We searched 11 crystals that contain titanium for a crystal whose shear modulus equals 76 GPa to within 5 GPa, calculating one candidate at a time with LDA in Quantum ESPRESSO. For each candidate, the formation energy was already available from earlier calculations and is listed here.

```
candidate         structure  formation energy (eV/atom)
TiNiSi         half-Heusler                      −0.844
HfTi2C3              I4/mmm                      −0.909
Ti2PtW               P4/mmm                      −0.577
BaSrTi2O6             Fm-3m                      −3.541
Ti2VC3               I4/mmm                      −0.798
TiAlN2               P4/mmm                      −1.737
TiSi                   Cmmm                      −0.631
SrTiO3     cubic perovskite                      −3.579
TiSi4C5                 R3m                      −0.194
TiRu              CsCl type                      −0.768
TiSiC2                 P3m1                      −0.109
```

Earlier results for crystals that contain titanium had shown a tendency for those with a higher formation energy to have a lower shear modulus, and the search made use of this.

The search began with TiAlN2, which gave 205 GPa. The next candidate, TiSiC2, was chosen for its higher formation energy of −0.109 eV/atom, because the previous value was too high. It gave 78 GPa. With this result, the crystal that was looked for had been found.